# Which share of In replaced by Al gives InN (wurtzite) the wanted lattice parameter a

Using VASP 6.6.1 with r2SCAN, we vary the share of In replaced by Al for InN (wurtzite) until its lattice parameter a comes to 3.304 Å, within 0.020 Å. Only the settings 0, 25, 50, 87.5 and 100 % can be computed, and the search is restricted to them.

At 25 %, the first result is 3.428 Å. This is too high, and one run does not show which way to go. A second run at 87.5 % gives 3.159 Å. A straight line through the last two runs reaches the target at about 54 %. The nearest available setting is 50 %, which gives 3.308 Å. This is within the tolerance, so the search stops here.

The table below lists all runs described above, in the order in which they were made.

```
share replaced (%),a (Å)
25,3.428
87.5,3.159
50,3.308
```